Search over strain along [110] under uniaxial stress for a target band gap of ZnHgSnS4 (I-4)

Calculations with PBEsol in Quantum ESPRESSO are used to find the strain along [110] under uniaxial stress at which the band gap of ZnHgSnS4 (I-4) comes to 0.991 eV, within 0.010 eV. The runs are limited to -4.5, -3, -1.5 and 0 %, and no other settings can be calculated.

A first run was made at 0 %, giving 1.196 eV. The first run was made at an end of the available range, and the value obtained was too high. Only settings on one side therefore remain, and -1.5 % is used next. A value of 1.132 eV is obtained.

A straight line through the last two runs reaches the target at about -4.8 %. The nearest available setting, -4.5 %, was run next and gave 0.987 eV. The result lies within the tolerance of the target, and no further runs are made. In total, three runs were required.